### The biaxial strain in the (111) plane at which MgO (rock salt) reaches a given density

At which biaxial strain in the (111) plane does the density of MgO (rock salt) reach 3.810 g/cm³, within 0.010 g/cm³? Calculations with SevenNet-0+D3(BJ) in SevenNet answer this. We can run the calculation at -3.6, -2.4, -1.2 and 0 % only.

First run: 0 %. Result: 3.607 g/cm³.

The value so far is too low. We know that stretching a crystal usually lowers its density. So the next setting is -2.4 %. It gives 3.738 g/cm³.

The last two runs give a straight line. It reaches the target at about -3.7 %. We run at -3.6 %, the nearest setting, and get 3.807 g/cm³.

The result is close enough to 3.810 g/cm³. The search ends after three runs.